### A target band gap among crystals that contain silicon

I wanted to find which of 10 crystals that contain silicon has a band gap of 6.894 eV, within 0.200 eV, calculating the band gap for one candidate at a time with PBE0 in the unnamed plane-wave code. Before these calculations, I relaxed all structures with PBEsol. Below, each candidate is shown with its mean atomic mass, known in advance.

| candidate | mean atomic mass (u) |
|---|---|
| SiGeO4 (C2) | 27 |
| Sr2MnSiO6 (P-3m1) | 35 |
| HfSiO4 (P2_1) | 45 |
| Si2GeO6 (C222) | 25 |
| SiC (R3m) | 20 |
| Si2SnC3 (Imm2) | 35 |
| Si2SnC (P31m) | 47 |
| Ca2SiO4 (P2_1/c) | 25 |
| Si2N2O (Cmc2_1) | 20 |
| W2MoSi3Ge3 (C2) | 85 |

To choose among the candidates, I rely on earlier results for crystals that contain silicon, which show that those with a higher mean atomic mass mostly have a smaller band gap. I began with Si2N2O, whose band gap I calculated as 7.295 eV. To bring the value down, I picked Si2GeO6, with a higher mean atomic mass (25 u), and got 7.308 eV. For Si2GeO6 the value moved the wrong way, so the mean atomic mass is only a rough guide. The search continued. Since the value exceeds the target, I took SiGeO4, whose mean atomic mass is higher at 27 u. The result was 6.765 eV. This is the crystal the search was meant to find, and no further candidates need checking.